Which of these 10 crystals that contain nitrogen has a mean nearest-neighbour distance of 1.904 Å, within 0.030 Å? Each candidate is calculated in turn, with r2SCAN in the unnamed plane-wave code. The table gives the mean atomic mass, known for all candidates.

```
candidate           mean atomic mass (u)
Nb2Ag2N3F3 (C2)                     50.1
ZrHfTa4Nb6N12 (Cm)                  71.6
TaVN2 (Imm2)                        65.0
Cu4SeC4S3N4 (R3m)                   33.3
TaNb2N3 (Immm)                      68.1
HfTi2Nb3C5N (Cm)                    52.3
ZnCN2 (R-3m)                        26.4
SiSn5N8 (Pm)                        52.4
MgSnN2 (R3m)                        42.8
TiWN (Pmn2_1)                       81.9
```

Earlier data on crystals that contain nitrogen help here. Those with a higher mean atomic mass tend to have a larger mean nearest-neighbour distance. So the mean atomic mass points to the next candidate.

1. For TaVN2, the first candidate, the calculation gives 2.116 Å.
2. Too high. Next comes a crystal with a lower mean atomic mass, Nb2Ag2N3F3 (50.1 u). Result: 2.050 Å.
3. Since the result is too high, the next candidate has a lower mean atomic mass. This is MgSnN2, with 42.8 u. Its result: 2.045 Å.
4. The result is above the target. So the next pick is Cu4SeC4S3N4, with a lower mean atomic mass of 33.3 u. It gives 1.479 Å.

After four runs, no crystal was found. The wanted crystal should have a mean atomic mass from 33.3 u to 42.8 u. This follows from the results and from the rule that guided the search. None of the remaining candidates falls in that window. The nearest value came from MgSnN2: 2.045 Å.